Finding a crystal with a given density of states near the Fermi level among crystals that contain lanthanum

We look for a crystal among 10 crystals that contain lanthanum whose density of states near the Fermi level is 0.27 states/eV per atom, to within 0.06 states/eV per atom. Candidates are calculated one by one with MS2 in GPAW 26.7.0. The crystal structures were relaxed beforehand with a different method, PBEsol. For all candidates the mean atomic mass is already known. It is listed here.

\begin{tabular}{lr}
\hline
candidate & mean atomic mass (u) \\
\hline
SrLa (WC type) & 113.3 \\
SrLa (CsCl type) & 113.3 \\
LaYB4C4 (P4/m) & 31.9 \\
LaCu2Si2 (I4/mmm) & 64.4 \\
LaIr3B2 (P6/mmm) & 122.9 \\
LaGa2 (P6/mmm) & 92.8 \\
SrLa (Cmmm) & 113.3 \\
LaTe (rock salt) & 133.3 \\
LaCu2 (P6/mmm) & 88.7 \\
LaScB4C4 (P4/m) & 27.5 \\
\hline
\end{tabular}

In earlier results for crystals that contain lanthanum, the density of states near the Fermi level was mostly higher when the mean atomic mass was higher. The next candidate is chosen with this in mind.

1. Starting with LaIr3B2, we obtain 0.36 states/eV per atom.
2. Since the result exceeds the target, the next choice is SrLa (WC type), whose mean atomic mass of 113.3 u is lower. It yields 1.64 states/eV per atom.
3. The rule of thumb fails for SrLa (WC type), whose result lies further from the target. So the mean atomic mass is not the only thing that counts. We continue the search. Since the result exceeds the target, the next choice is LaYB4C4, whose mean atomic mass of 31.9 u is lower. It yields 0.19 states/eV per atom.
4. The value lies below the target. The next candidate, LaCu2, has a higher mean atomic mass of 88.7 u and yields 0.59 states/eV per atom.
5. The result lies above the target, so the search moves to a lower mean atomic mass. LaCu2Si2, at 64.4 u, gives 0.27 states/eV per atom.

This is the crystal we were looking for, and the search ends here.